Searching crystals that contain cobalt for one with the wanted mean nearest-neighbour distance

The question was which of 14 crystals that contain cobalt has a mean nearest-neighbour distance of 2.2860 Å, to within 0.0100 Å. I calculated the mean nearest-neighbour distance for one candidate at a time with LDA in Quantum ESPRESSO 7.5. We already have the mean atomic mass for all of them, as listed here.

```
candidate              mean atomic mass (u)
TaCo2Cu (P4/mmm)                         91
TiTaAl3Co (Amm2)                         61
CoRhRu2 (P2/m)                           91
InCoNiCu (F-43m)                         74
CoPd (P4/mmm)                            83
SrCo2Si2 (I4/mmm)                        52
Al8Co3Ir5 (Amm2)                         85
InCoCuPd (F-43m)                         86
ZrCo6Ge6 (P6/mmm)                        68
CoSi (C2/m)                              44
CdCoF4 (P4/mmm)                          41
CoNi3Si8 (P4/mmm)                        38
Fe2CoCu (Pmmm)                           59
CoPtSi (half-Heusler)                    94
```

Within crystals that contain cobalt, earlier results point to a larger mean nearest-neighbour distance for those with a higher mean atomic mass in most cases, so I used that as a guide. CoPd was calculated first and gave a mean nearest-neighbour distance of 2.5853 Å. With the result too high, I turned to CoNi3Si8, which has a lower mean atomic mass (38 u), and obtained 2.2885 Å. This crystal fits the target, so no further candidates needed checking.